Which of 12 crystals that contain calcium has a volume per atom of 14.17 Å³, within 0.70 Å³? The volume per atom is calculated with PBE in VASP 6.6.1, one candidate at a time.

Each candidate is listed with its mean atomic mass, which is known beforehand.

```json
[
  {"candidate": "CaB6", "structure": "R-3m", "mean atomic mass (u)": 15},
  {"candidate": "NaCa3Hg", "structure": "Pm-3m", "mean atomic mass (u)": 69},
  {"candidate": "Ca2PTe", "structure": "R-3m", "mean atomic mass (u)": 60},
  {"candidate": "CaO", "structure": "P6_3/mmc", "mean atomic mass (u)": 28},
  {"candidate": "SrCaLi2P2", "structure": "P4/mmm", "mean atomic mass (u)": 34},
  {"candidate": "Ca2Ta3O", "structure": "P6mm", "mean atomic mass (u)": 107},
  {"candidate": "CaSi2S2", "structure": "I4/mmm", "mean atomic mass (u)": 32},
  {"candidate": "Ca2Se", "structure": "F-43m", "mean atomic mass (u)": 53},
  {"candidate": "Ca4Ge2N", "structure": "P-3m1", "mean atomic mass (u)": 46},
  {"candidate": "CaMg3S4", "structure": "I4/mmm", "mean atomic mass (u)": 30},
  {"candidate": "CaSi2Sb2", "structure": "P-3m1", "mean atomic mass (u)": 68},
  {"candidate": "CaRu", "structure": "rock salt", "mean atomic mass (u)": 71}
]
```

Earlier results for crystals that contain calcium show that a higher mean atomic mass mostly goes with a larger volume per atom. This is used to guide the choice of candidates. The first crystal calculated is CaSi2S2, with a volume per atom of 20.58 Å³. Since the result is too high, a lower mean atomic mass is required. The candidate CaO (28 u) gives 16.77 Å³. The value exceeds the target. Next, CaB6 is chosen for its lower mean atomic mass (15 u), and 14.34 Å³ is obtained. This is the crystal that was sought, and the search ends after three runs.